Finding the thickness of a film with (110) faces that gives CoSi2 (fluorite) a chosen surface energy

For CoSi2 (fluorite), the surface energy should reach 1.582 J/m², give or take 0.006 J/m². The setting varied is the thickness of a film with (110) faces, and each run uses SevenNet-l3i5 in SevenNet. Runs are available only at the following settings: 3.8, 5.6, 7.5 and 9.4 Å.

A first run at 7.5 Å yields 1.601 J/m². Since the result lies above the target and one run says nothing about the trend, a second run is made at 5.6 Å. It yields 1.680 J/m². The result got further from the target, so the next try is at 9.4 Å, on the other side, with a result of 1.585 J/m². The result lies within the tolerance, and the search is finished.